TaWSe3S (P3m1): density as a function of biaxial strain in the (0001) plane

This entry seeks the biaxial strain in the (0001) plane at which TaWSe3S (P3m1) has a density of 8.57 g/cm³. A deviation of 0.02 g/cm³ is accepted. The runs use PBE+D3(BJ) in VASP 6.6.1. The permitted settings are -0.75, 0, +0.75 and +1.5 %. Runs at other settings are not possible.

The first run, at -0.75 %, gives 8.91 g/cm³. The result up to now is too high. The relevant fact is that stretching a crystal usually lowers its density. This points toward 0 %. At 0 % the value is 8.80 g/cm³. The last two runs define a straight line. It meets the target at about +1.57 %. At +1.5 %, the nearest setting, the value is 8.57 g/cm³. The result matches the target of 8.57 g/cm³ within the tolerance. The search stops after three runs.

The following table records each run described above, from first to last.

| strain (%) | density (g/cm³) |
|---|---|
| -0.75 | 8.91 |
| 0 | 8.80 |
| 1.5 | 8.57 |